Matching a required formation energy across crystals that contain hafnium

Using r2SCAN in GPAW, we calculated the formation energy for one candidate at a time in order to find which of 11 crystals that contain hafnium reaches -3.011 eV/atom within 0.090 eV/atom. The mean atomic mass, which is already known for every candidate, is listed below.

```
candidate   structure  mean atomic mass (u)
Hf6VSiC4        P-6m2                 99.83
ZrHfC2         P4/mmm                 73.43
MgHfCdGeO6         R3                 48.38
Ba3HfPb2O9     P4/mmm                 76.59
SrHf5            P2/m                163.34
Hf2NbWC4         C2/m                 85.22
HfSnSe4          Imma                102.18
Hf2TiGeO8          Cm                 50.46
Hf5Te4           I4/m                155.87
ZrHf2Pb3O9         Cm                 80.92
HfC            P6_3mc                 95.25
```

The selection relied on a trend seen in earlier results for crystals that contain hafnium, in which a higher mean atomic mass usually accompanies a higher formation energy.

1. The initial candidate was Ba3HfPb2O9, whose formation energy came out at -2.480 eV/atom.
2. To lower the value, a candidate with a lower mean atomic mass was selected. Hf2TiGeO8, with 50.46 u, gave -3.040 eV/atom.

This crystal thus satisfies the target of -3.011 eV/atom and concludes the search.